**Selecting from films that contain germanium by their ionisation energies**

Which of 13 films that contain germanium has an ionisation energy of 5.29 eV, within 0.10 eV? To find out, the ionisation energy is calculated with r2SCAN in GPAW for one candidate at a time. The table that follows lists the band gap of each candidate, taken from earlier calculations.

| candidate | crystal structure | film | band gap (eV) |
|---|---|---|---|
| GeSnTe2(010) | Cm | 10.7 Å | 0.8 |
| GeSiC2(100) | P-4m2 | 11.0 Å, H-capped | 2.2 |
| HfGeO4(010) | Cmmm | 13.3 Å | 1.9 |
| Al2Ge2O7(001) | C2/c | 9.1 Å | 4.2 |
| Si3Ge(100) | Pmn2_1 | 5.9 Å, H-capped | 2.4 |
| Si3GeSn2(100) | Imm2 | 6.1 Å, H-capped | 1.0 |
| Ge3Sn2C(11-20) | P3m1 | 3.9 Å | 0.5 |
| TiGeO4(010) | Cmmm | 12.9 Å | 1.7 |
| Si2GeSnC2(010) | Cm | 6.9 Å | 0.4 |
| Si2Ge2Cl(0001) | – | 13 Å, H-capped, Cl at the surface | 0.7 |
| CsGeBr2Cl(010) | Cm | 4.0 Å | 3.9 |
| GeSnO4(100) | I-4m2 | 3.9 Å | 2.9 |
| SiGe2(100) | Imma | 5.9 Å, H-capped | 1.7 |

Within films that contain germanium, earlier results show the ionisation energy mostly rising as the band gap does, so that a larger band gap points to a higher ionisation energy. This guides the selection.

We begin with SiGe2(100), which gives 4.78 eV. This is too low, so a crystal with a larger band gap comes next: GeSiC2(100), with 2.2 eV. It gives 4.85 eV. With the last value too low, Si3Ge(100) is taken next, as its band gap (2.4 eV) is larger. The calculation yields 5.31 eV. Here the target of 5.29 eV is met, and the crystal in question has been found after three runs.